Choice of a crystal with a prescribed formation energy from crystals that contain tungsten

To find which of 14 crystals that contain tungsten has a formation energy of -0.90 eV/atom within 0.02 eV/atom, I calculated the candidates one by one using MACE 0.3.16 at the MACE-MPA-0+D3(BJ) level. I list below the mean nearest-neighbour distance of the candidates, as known from earlier calculations.

| candidate | mean nearest-neighbour distance (Å) |
|---|---|
| WMoSe4 (P-6m2) | 2.54 |
| W3SeS5 (Cm) | 2.42 |
| W2MoSe2S4 (Cm) | 2.43 |
| W3MoTe4Se4 (Cm) | 2.60 |
| WMoTe2Se2 (P3m1) | 2.61 |
| WMoS4 (Pmmn) | 2.40 |
| W2TeSe3 (C2/m) | 2.57 |
| W3MoSe2S6 (Cm) | 2.43 |
| WMo2S6 (Cm) | 2.41 |
| NbReWS6 (Cm) | 2.41 |
| WSeS (R3m) | 2.45 |
| W2SeS3 (P-6m2) | 2.43 |
| WMo3Se4S4 (R3m) | 2.45 |
| W3MoTe3SeS4 (Pm) | 2.50 |

Earlier results for crystals that contain tungsten show that those with a larger mean nearest-neighbour distance mostly have a higher formation energy, and I used this to guide the choice.

1. I began with WMoS4, which gave -0.97 eV/atom.
2. This is too low, so I turned to a crystal with a larger mean nearest-neighbour distance: W3SeS5, whose mean nearest-neighbour distance is 2.42 Å. It gave -0.89 eV/atom.

With this result inside the tolerance, this crystal is the one sought, found after two runs.